Target transverse strain for Si3Ge4Sn (P-4m2) and the strain along [001] under uniaxial stress that yields it

This entry searches for the strain along [001] under uniaxial stress at which Si3Ge4Sn (P-4m2) has a transverse strain of -0.249 %, within 0.050 %. All runs use PET-MAD-S 1.6 in UPET 0.3.1. Runs are available only at -1.6, -0.8, +0.8 and +1.6 %.

Run 1 at -0.8 % gives 0.216 %. Current value: too high. It is known that a crystal that is stretched in one direction usually shrinks across it. That points to +0.8 %, which gives -0.277 %. That is close enough to -0.249 %. Search done after two runs. An interpolation between the runs puts exactly -0.249 % at about +0.709 %.